Goal: a maximum zone-centre phonon frequency without LO shift of 556.79 cm⁻¹, within 20.00 cm⁻¹, among 9 crystals that contain molybdenum. Candidates are calculated singly with MACE-MPA-0 in MACE. Known values of the mean atomic mass for the candidates are listed here.

| candidate | structure | mean atomic mass (u) |
|---|---|---|
| FeMoB2 | Pmc2_1 | 43.35 |
| TiCo3Rh3Mo | P-4m2 | 78.67 |
| Nb2MoN3 | Immm | 53.96 |
| V2FeMo | Heusler | 63.42 |
| NbMo | CsCl type | 94.43 |
| PtMo | P4/mmm | 145.52 |
| Y6MoO12 | R-3 | 43.23 |
| NbWMo2 | P2/m | 117.16 |
| CoMo2 | fluorite | 83.61 |

For crystals that contain molybdenum, earlier results link mean atomic mass and maximum zone-centre phonon frequency without LO shift: where the mean atomic mass is higher, the maximum zone-centre phonon frequency without LO shift is mostly lower. This trend guides the choice.

First comes Y6MoO12, whose maximum zone-centre phonon frequency without LO shift is 726.69 cm⁻¹. This is too high, so the next candidate has a higher mean atomic mass: V2FeMo, at 63.42 u. It gives 256.41 cm⁻¹. A straight line through the last two results puts the target at a mean atomic mass of about 50.52 u. Of the remaining candidates, Nb2MoN3 comes nearest, at 53.96 u, and gives 562.87 cm⁻¹. That meets the tolerance. The search ends here after three runs.